### Search across crystals that contain oxygen for a given elastic constant C11

This workflow searches 12 crystals that contain oxygen for an elastic constant C11 of 222 GPa, accepting results within 9 GPa. Each candidate is calculated in turn with MACE-MPA-0 in MACE. The candidates and their formation energy, as found in earlier calculations, are as follows.

| candidate | formation energy (eV/atom) |
|---|---|
| KSn2BiO6 (P4/mmm) | -1.6081 |
| ScAl3O6 (P-3m1) | -3.2199 |
| KLaSn2O6 (P4/mmm) | -2.2705 |
| Zr4HfO10 (I4/m) | -3.4938 |
| Mg2HfSiO6 (R3) | -3.0461 |
| MgGeSn2O6 (R3) | -1.8034 |
| LaIrPb2O6 (R-3) | -1.7065 |
| YAlO3 (R-3) | -3.3175 |
| Ti2SnPb3O9 (P4mm) | -2.1630 |
| InCuO (P4_322) | -0.5588 |
| Ba2NbSbO6 (P4/mmm) | -2.5417 |
| NaLuZr2O6 (Fm-3m) | -2.9135 |

Among crystals that contain oxygen, a higher formation energy has mostly gone with a lower elastic constant C11 in earlier results. The search uses this to decide which candidate to try. We begin with LaIrPb2O6, which gives 110 GPa. Too low. The next choice is Ba2NbSbO6, whose formation energy of -2.5417 eV/atom is lower, and it yields 216 GPa. As this falls within the tolerance, the search ends with this crystal after two runs.